# Finding the biaxial strain in the (001) plane at which SrTiO3 (cubic perovskite) attains a chosen volume per atom

I sought the biaxial strain in the (001) plane at which the volume per atom of SrTiO3 (cubic perovskite) reaches 11.573 Å³ within 0.020 Å³, using rigid-ion Morse calculations in LAMMPS. Calculations can be carried out only at the following settings: -4.5, -3, -1.5 and 0 %.

I started the search at -1.5 %, which gave 11.895 Å³.
It is known that stretching a crystal usually gives it more volume. As my value so far was too high, I moved to -4.5 %, where the calculation gave 11.584 Å³.
This lies within the tolerance around the target of 11.573 Å³, so I ended the search after two runs.